The search concerns 10 crystals of two elements, and the goal is a transverse speed of sound of 2.2 km/s, within 0.1 km/s. With PET-OMAD-S in UPET 0.3.1, the candidates are calculated one at a time. Earlier calculations give the mean nearest-neighbour distance of each candidate, as listed in the following table.

| candidate | structure | mean nearest-neighbour distance (Å) |
|---|---|---|
| TaN | I4_1md | 2.21 |
| NbW | Fd-3m | 2.78 |
| Te5Se3 | I4/mmm | 2.97 |
| HfO2 | Pa-3 | 2.10 |
| HfBe5 | P6/mmm | 2.23 |
| TaMo | CsCl type | 2.77 |
| NiRu | P4/mmm | 2.56 |
| NbMo | R-3m | 2.71 |
| TaMo3 | P4/mmm | 2.73 |
| Mg2Cd | Cmcm | 3.03 |

Within crystals of two elements, earlier results show the transverse speed of sound mostly falling as the mean nearest-neighbour distance rises, so that a larger mean nearest-neighbour distance points to a lower transverse speed of sound. This guides the selection.

1. Calculated first, NiRu has a transverse speed of sound of 3.4 km/s.
2. The result lies above the target. The next candidate therefore has a larger mean nearest-neighbour distance, namely Mg2Cd at 3.03 Å, and gives 2.0 km/s.
3. A straight line through the last two results puts the target at a mean nearest-neighbour distance of about 2.96 Å. Of the crystals left, Te5Se3 comes nearest, at 2.97 Å, and gives 1.5 km/s.
4. The step to Te5Se3 did not bring the value closer to the target, despite the rule of thumb. Evidently the mean nearest-neighbour distance is not the only factor, and the search proceeds. Since the value falls short of the target, the search moves to NbMo, whose mean nearest-neighbour distance of 2.71 Å is smaller. Its result is 2.1 km/s.

Here the target of 2.2 km/s is met, and the crystal in question has been found after four runs.